**Density of Hf4Ta3 (Imm2) as a function of pressure**

At which pressure does the density of Hf4Ta3 (Imm2) equal 15.8 g/cm³, within 0.1 g/cm³? LDA calculations in VASP are used to answer this. Runs are available at 0, 3, 6 and 12 GPa and at no intermediate or further settings.

At 6 GPa, the first calculation gives 16.1 g/cm³.

So far the result is too high. From physics, pressure raises the density. Accordingly, 3 GPa was run next, and it gave 15.8 g/cm³.

The result is within the tolerance, which ends the search. In total, two runs were needed.